The strain along [110] under uniaxial stress is varied until the mean nearest-neighbour distance of ZrHfO4 (P-4m2) comes to 2.0809 Å, within 0.0006 Å. The runs use PET-OMat-S in UPET. Only 0, +1.2, +2.4 and +3.6 % are possible as settings for the runs.

The first run, at 0 %, gives 2.0696 Å.
So far the result is too low. It is known that stretching a crystal usually moves its atoms apart. This points to +2.4 % as the next setting, which gives 2.0773 Å.
A straight line through the last two runs reaches the target at about +3.5 %. The nearest available setting is +3.6 %, which gives 2.0806 Å.
This is within the tolerance. The search is complete.